We want the volume per atom of HfFeGe (P-62m) to come to 17.1 Å³, give or take 0.3 Å³, and we look for the share of Ge replaced by Pb that does this. Each run is a SevenNet-0 calculation in SevenNet 0.13.0. The available settings are 0, 33.3, 66.7 and 100 %, and no others can be used for a run.

We begin with 66.7 %, which gives 18.0 Å³.

That is too high, and from a single run we cannot tell which way to go. A second run at 100 % gives 19.5 Å³.

The linear estimate from the two latest results is about 47 %. The closest setting to that is 33.3 %, which gives 16.5 Å³.

Between 33.3 % and 66.7 % there is no further setting to try, and neither of them comes within the tolerance of the target, even though 17.1 Å³ lies between their results. The closer one is 33.3 %, giving 16.5 Å³. Drawing a straight line between the two results, the target is reached at about 47 %.